# Matching a required density within a set of crystals of space group Pm-3m

For 16 crystals of space group Pm-3m, the density is calculated with PBE+D3(BJ) in VASP 6.6.1, candidate by candidate, until one reaches 3.44 g/cm³ within 0.40 g/cm³.

The table below gives the known mean atomic mass for every candidate.

| candidate | mean atomic mass (u) |
|---|---|
| Ga | 69.72 |
| LaB6 | 29.11 |
| Ca | 40.08 |
| Hf | 178.49 |
| C4F | 13.41 |
| Li3HS | 10.78 |
| B | 10.81 |
| HCl4 | 28.56 |
| Sr3SnO | 79.51 |
| CdSe4 | 85.66 |
| C4N | 12.41 |
| Na3HSe | 29.79 |
| Au | 196.97 |
| Pd3PbC | 107.69 |
| Li3TeH | 29.89 |
| Br | 79.90 |

Earlier results for crystals of space group Pm-3m show that those with a higher mean atomic mass mostly have a higher density. The search uses this to choose the next candidate.

The first candidate is C4N, with a density of 2.84 g/cm³. To raise the result, the search moves to a higher mean atomic mass, choosing C4F (13.41 u). Its result is 2.14 g/cm³. The rule of thumb fails for C4F, whose result is further from the target. Other factors besides mean atomic mass play a part, and the search continues. To raise the result, the search moves to a higher mean atomic mass, choosing Li3TeH (29.89 u). Its result is 3.68 g/cm³. The result is close enough to the target, and the search stops at this crystal.